The question is which of 13 crystals that contain zirconium has a transverse speed of sound of 2.90 km/s, within 0.10 km/s. The transverse speed of sound is calculated for one candidate at a time with SevenNet-0 in SevenNet. The table below lists the mean nearest-neighbour distance of each candidate, as known from earlier calculations.

<table>
<tr><th>candidate</th><th>structure</th><th>mean nearest-neighbour distance (Å)</th></tr>
<tr><td>ZrHfMo2N4</td><td>Pmm2</td><td>2.212</td></tr>
<tr><td>Zr2Sn2Te3SeS4</td><td>Cm</td><td>2.683</td></tr>
<tr><td>ZrHfTi4N6</td><td>C2/m</td><td>2.161</td></tr>
<tr><td>MgZr3</td><td>Pm-3n</td><td>2.915</td></tr>
<tr><td>Zr2Hf3N5</td><td>C2/m</td><td>2.253</td></tr>
<tr><td>Zr3GeO8</td><td>Pmmm</td><td>2.046</td></tr>
<tr><td>Sc4ZrHfO10</td><td>Amm2</td><td>2.058</td></tr>
<tr><td>ZrAlW2C4</td><td>C2/m</td><td>2.156</td></tr>
<tr><td>ZrMo3N4</td><td>P-3m1</td><td>2.197</td></tr>
<tr><td>ZrMn2</td><td>cubic Laves</td><td>2.630</td></tr>
<tr><td>ZrHfW2C4</td><td>C2/m</td><td>2.220</td></tr>
<tr><td>ZrP</td><td>rock salt</td><td>2.651</td></tr>
<tr><td>ZrHfTiSiO8</td><td>P2</td><td>1.895</td></tr>
</table>

For crystals that contain zirconium, earlier results show that those with a larger mean nearest-neighbour distance mostly have a lower transverse speed of sound. That helps decide which candidate to try next. Starting with ZrHfW2C4, the calculated transverse speed of sound is 2.65 km/s. That falls short, so the next candidate is ZrAlW2C4, with a smaller mean nearest-neighbour distance of 2.156 Å. Its result is 1.88 km/s. Against the trend, ZrAlW2C4 ends up further from the target. That means the mean nearest-neighbour distance does not account for everything. Since the result is too low, I moved to a crystal with a smaller mean nearest-neighbour distance, namely ZrHfTiSiO8 (1.895 Å), which gives 2.96 km/s. So ZrHfTiSiO8 is the answer, with 2.96 km/s. In total this needed three runs.